## On the biaxial strain in the (001) plane required for a chosen density in GaInAsP (Cm)

The aim is to find the biaxial strain in the (001) plane at which GaInAsP (Cm) has a density of 4.916 g/cm³, to within 0.007 g/cm³. Each run uses PBE in VASP. Only the settings -2.25, -1.5, -0.75 and 0 % can be computed.

Run one is made at −0.75 % and gives 4.871 g/cm³. It is established that stretching a crystal usually lowers its density. With the value so far too low, the search continues at −1.5 %. The result is 4.917 g/cm³.

This meets the tolerance. The search is complete. Exactly 4.916 g/cm³ would correspond, by interpolation, to about −1.484 %.